**Lattice parameter a of NaH (rock salt) as a function of share of Na replaced by Li**

At which share of Na replaced by Li does the lattice parameter a of NaH (rock salt) come to 4.51 Å, within 0.04 Å? Calculations with PBE in Quantum ESPRESSO 7.5 give the answer. Keep in mind that runs exist for 0, 25, 50, 75 and 100 % only.

We start at 25 %, which gives 4.69 Å.

Too high. Since one point says nothing about the direction, we make a second run at 0 %, which gives 4.84 Å.

A linear estimate from the last two runs puts the target near 55 %. We use the closest available setting, 50 %, and get 4.50 Å.

That is close enough to the target of 4.51 Å, and the search ends after three runs.